The task is to find, among 14 crystals that contain niobium, a crystal whose transverse speed of sound is 2.86 km/s within 0.03 km/s. The calculations use SevenNet-l3i5 in SevenNet. They are done one candidate at a time. The following table lists the volume per atom of the candidates. All values come from earlier calculations.

```
candidate           volume per atom (Å³)
HfNb2N3 (C2/m)                      11.3
Nb8Ag2O21 (C2/m)                    11.9
Ba2YNbO6 (P4/mmm)                   15.8
ZrHf2NbO8 (C2/m)                    12.8
ScNbO4 (P2_1)                       11.3
TaNb5As2P4 (Imm2)                   16.8
Hf2Ta3NbN6 (P-6m2)                  11.1
HfTi2NbO8 (Cm)                      13.4
NbGaO4 (P2_1/c)                     10.3
Sr2NbSnO6 (P4/mmm)                  13.9
NbW4MoC6 (Cm)                       10.7
NbMoN2 (P3m1)                       10.7
NbSeF2 (P4/mmm)                     21.5
NbMo (CsCl type)                    17.1
```

Earlier results for crystals that contain niobium show a trend. Those with a larger volume per atom mostly have a lower transverse speed of sound. We use this to guide the choice.

We start with Hf2Ta3NbN6. The result is 3.22 km/s.

Above the target, so we move to a larger volume per atom. HfTi2NbO8 (13.4 Å³) yields 2.87 km/s.

That crystal meets the target of 2.86 km/s. The search ends after two runs.